# Tuning the mean nearest-neighbour distance of ZnSnSb2 (I-42d) by share of Sb replaced by P

The aim was to find the share of Sb replaced by P at which the mean nearest-neighbour distance of ZnSnSb2 (I-42d) reached 2.663 Å, within 0.010 Å. This was done with MACE-MPA-0+D3(BJ) calculations in MACE. The calculations were restricted to the settings 0, 25, 50, 87.5 and 100 %, and no other values were accessible.

The first run, at 25 %, gave 2.508 Å. The value lay below the target, but one run did not indicate the direction of change. A second run at 50 % gave 2.468 Å. Since the last step had led away from the target, the search turned to the other side, to 0 %, which gave 2.669 Å. The search was therefore finished, having reached 2.663 Å within the tolerance.

The table below collects every run from this section, in the order in which they were performed.

```
share replaced (%),mean nearest-neighbour distance (Å)
25,2.508
50,2.468
0,2.669
```